We want to find the biaxial strain in its plane at which WMoSe4 (single layer) has a maximum zone-centre phonon frequency without LO shift of 313.8 cm⁻¹, with a tolerance of 0.5 cm⁻¹. To do this, we run MACE-MPA-0 calculations in MACE 0.3.16 at several settings. Runs were not possible at arbitrary settings. We could use 0, +1, +2 and +3 % and no others.

At +3 %, the starting point, the calculation yields 306.5 cm⁻¹. We started at the edge of the range of settings. That result was too low, which left only the settings on one side as candidates. Of these, +2 % came next, with a result of 310.4 cm⁻¹.

A linear estimate from the last two runs puts the target at roughly +1.1 %. The nearest setting available is +1 %, and the run there yields 313.6 cm⁻¹. That is close enough to the target of 313.8 cm⁻¹, and no further runs were needed. In total the search took three runs.

For reference, all of these runs are collected in the following table, in the order they were carried out.

| strain (%) | max. phonon at Γ, no LO shift (cm⁻¹) |
|---|---|
| 3 | 306.5 |
| 2 | 310.4 |
| 1 | 313.6 |